We look for a crystal among 14 crystals of space group Pm-3m whose Young's modulus is 126.97 GPa, within 9.00 GPa. The Young's modulus is calculated with MACE-MPA-0, using MACE, for one candidate after the other.

For each candidate we already have the mean nearest-neighbour distance from previous calculations:

<table>
<tr><th>candidate</th><th>mean nearest-neighbour distance (Å)</th></tr>
<tr><td>Ca3ZnO4</td><td>2.362</td></tr>
<tr><td>CdNi3C</td><td>2.088</td></tr>
<tr><td>Pb4Se3S</td><td>3.091</td></tr>
<tr><td>Ti3InN4</td><td>2.193</td></tr>
<tr><td>Mg3PbS4</td><td>2.744</td></tr>
<tr><td>GdB6</td><td>1.838</td></tr>
<tr><td>Sr4SeS3</td><td>3.063</td></tr>
<tr><td>Li3TlTe3</td><td>3.033</td></tr>
<tr><td>Sc3InB</td><td>2.518</td></tr>
<tr><td>Cd4Se3S</td><td>2.844</td></tr>
<tr><td>CaLi2Si</td><td>2.731</td></tr>
<tr><td>Cd3PbS4</td><td>2.816</td></tr>
<tr><td>GaFe3C</td><td>2.047</td></tr>
<tr><td>Y3ScO</td><td>2.650</td></tr>
</table>

In earlier results for crystals of space group Pm-3m, the mean nearest-neighbour distance and the Young's modulus mostly move in opposite directions, so a larger mean nearest-neighbour distance points to a lower Young's modulus. This guides the choice.

For CaLi2Si, the first candidate, the calculated Young's modulus is 42.11 GPa. Since the result is below the target, we look for a smaller mean nearest-neighbour distance. Ca3ZnO4, at 2.362 Å, gives 173.14 GPa. The linear estimate from the last two results is a mean nearest-neighbour distance of about 2.492 Å. The closest remaining candidate is Sc3InB, with 2.518 Å, and it yields 122.55 GPa. After three runs, we have found a match: Sc3InB, with 122.55 GPa.